Question: which of 14 crystals of space group I-4m2 has a transverse speed of sound of 2.04 km/s, within 0.09 km/s? The transverse speed of sound is calculated one candidate at a time with PET-OMat-S in UPET 0.3.1.

From earlier calculations, the volume per atom of each candidate is known:

| candidate | volume per atom (Å³) |
|---|---|
| Ge2SnPb2C | 27.3 |
| Zn2HgTe3 | 31.8 |
| CaCoNiSi2 | 15.1 |
| Zn5TeSe2S2 | 23.3 |
| Al5As2N3 | 14.7 |
| TaSi2C3 | 11.7 |
| AlGa2As2P | 22.7 |
| AlGa2In2N5 | 13.1 |
| Hg5TeSe2S2 | 30.4 |
| Cd5TeSe2S2 | 29.5 |
| Al2InAs2P | 24.4 |
| Cd2HgTe2Se | 34.3 |
| CsRb2Ga9 | 26.4 |
| ZnCd2Te3 | 34.0 |

Earlier results for crystals of space group I-4m2 show that those with a larger volume per atom mostly have a lower transverse speed of sound. This guides the choice of the next candidate.

The first candidate is Al2InAs2P. Its transverse speed of sound comes out as 2.97 km/s.

Above target. Next is ZnCd2Te3, with a larger volume per atom of 34.0 Å³: 1.68 km/s.

From the last two results on a straight line, the target lies at about 31.3 Å³ in volume per atom. The run on Zn2HgTe3 (31.8 Å³) gives 1.72 km/s.

Too low, so a crystal with a smaller volume per atom is next: Cd5TeSe2S2 (volume per atom 29.5 Å³). It gives 1.75 km/s.

Too low. Ge2SnPb2C, whose volume per atom is 27.3 Å³, is smaller in volume per atom and gives 1.83 km/s.

The result is too low. Moving to a smaller volume per atom, CsRb2Ga9 at 26.4 Å³ gives 2.03 km/s.

That is within the tolerance around the target of 2.04 km/s, so this crystal is the answer. The search took six runs.